LDA calculations in the unnamed plane-wave code are run on 14 crystals of space group C2/m, one at a time, until one shows a band gap of 2.1 eV within 0.1 eV. Each candidate's mean nearest-neighbour distance is already available from earlier calculations, as shown here.

| candidate | mean nearest-neighbour distance (Å) |
|---|---|
| GeSn3Se2S6 | 2.4969 |
| V2Cd2O7 | 1.7870 |
| Li2TaSbO6 | 1.9821 |
| ZrSiGe2Te8 | 2.7804 |
| ZrSiGe2Se8 | 2.4663 |
| CsK4 | 4.3451 |
| ScAl3Ga2N6 | 2.0189 |
| TiTaAl2 | 2.7673 |
| ZrSiGe2S8 | 2.3155 |
| Se | 2.6534 |
| CrAuO2 | 1.9825 |
| Ga4Hg11P4Cl16 | 2.2594 |
| ZrSiGe2O8 | 1.8323 |
| Si3Ge2 | 2.3534 |

Earlier calculations on crystals of space group C2/m show mean nearest-neighbour distances and band gaps mostly moving in opposite directions: a larger mean nearest-neighbour distance tends to come with a smaller band gap. The search relies on this.

The search starts with V2Cd2O7, which yields 2.3 eV.

The result lies above the target. A crystal with a larger mean nearest-neighbour distance comes next, ZrSiGe2O8 (1.8323 Å), and gives 2.4 eV.

Contrary to what its mean nearest-neighbour distance suggests, the value for ZrSiGe2O8 moved away from the target. Factors other than the mean nearest-neighbour distance matter, and the search goes on. Since the value exceeds the target, we pick Li2TaSbO6, with a larger mean nearest-neighbour distance of 1.9821 Å. Its result is 3.4 eV.

The result for Li2TaSbO6 moved away from the target, against the rule of thumb, so the mean nearest-neighbour distance is not all that counts. The search continues. To bring the value down, the next choice has a larger mean nearest-neighbour distance: Se, with 2.6534 Å, giving 0.0 eV.

A straight line through the last two results puts the target at a mean nearest-neighbour distance of about 2.2388 Å. Of the remaining candidates, Ga4Hg11P4Cl16 comes nearest (2.2594 Å) and gives 2.1 eV.

With this result, the crystal fits the target of 2.1 eV, and no further candidates are needed. The search took five runs.